This entry records the search for the biaxial strain in the (11-20) plane at which the band gap of AlGa3In2N6 (P3m1) reaches 0.550 eV, within 0.006 eV. Each run is a PBE calculation performed in Quantum ESPRESSO. Calculations are available only at the following settings: -1.6, -0.8, 0, +0.8 and +1.6 %.

A first calculation at +0.8 % returns 0.440 eV. The result lies below the target. To establish the direction of the trend, a second run is performed at 0 %, with the result 0.532 eV. The direction of the last step was correct, but its size was too small. Continuing in the same direction, the run at -1.6 % gives 0.566 eV. Linear estimation from the two latest results suggests a setting of about -0.85 %. The nearest one available, -0.8 %, returns 0.550 eV. The deviation from the target is within the tolerance, and the search stops here.